We want the pressure that brings the lattice parameter b of ZrTiTa2Si2 (Amm2) to 3.539 Å, with a tolerance of 0.003 Å. To find it, we run calculations with LDA in VASP at several settings. For this exercise, a calculation can be done at 0, 3, 6, 9 and 12 GPa, but not in between or beyond these values.

The first run, at 12 GPa, gives 3.531 Å. With the result too low, we use a piece of physics: pressure usually shortens the lattice parameters. That puts the next setting at 6 GPa, and the calculation gives 3.562 Å. Now the target is bracketed by 6 GPa and 12 GPa. We pick 9 GPa, between the two, and get 3.546 Å. Settings 9 GPa and 12 GPa sit next to each other and bracket the target of 3.539 Å, but both results fall outside the tolerance. So there is no setting to report, only the closest one, 9 GPa, which gives 3.546 Å. Interpolating linearly between the two gives an estimate of about 10.4 GPa.